**Setting the pressure for a given maximum zone-centre phonon frequency without LO shift of BaO (rock salt)**

For BaO (rock salt), the pressure is to be found at which the maximum zone-centre phonon frequency without LO shift comes to 114.8 cm⁻¹, with a tolerance of 1.0 cm⁻¹. The runs are done with revTPSS in VASP 6.6.1. No settings other than 0, 1, 2 and 4 GPa are accessible for the runs.

A starting run at 0 GPa yields 107.7 cm⁻¹. Too low a value was returned by the first run, made at an extreme setting. This left settings on a single side, of which 2 GPa was taken next. It gave 121.8 cm⁻¹.

About 1.0 GPa is obtained as a linear estimate from the last two runs. 1 GPa is the nearest setting available, and 115.0 cm⁻¹ is found there. Since the tolerance is satisfied, the search stops at this point, after three runs.